The minimum direct gap of CdS (zinc blende) depends on the shear strain between [110] and [001]. Runs with HSE06 in Quantum ESPRESSO are used to find where it comes to 1.840 eV, within 0.005 eV. The geometries are those obtained by relaxing each crystal with r2SCAN. Runs can only be done at 0, +1.5, +3 and +4.5 %. Nothing in between is available.

At 0 %, the first calculation yields 1.898 eV.

With the first run at an extreme setting giving too high a value, there was only one way to go, and +1.5 % was run next, giving 1.869 eV.

A straight line through the two latest runs crosses the target at about +3.0 %. The run at +3 %, nearest to this, gives 1.837 eV.

That is close enough to the target of 1.840 eV, so the search stops here after three runs.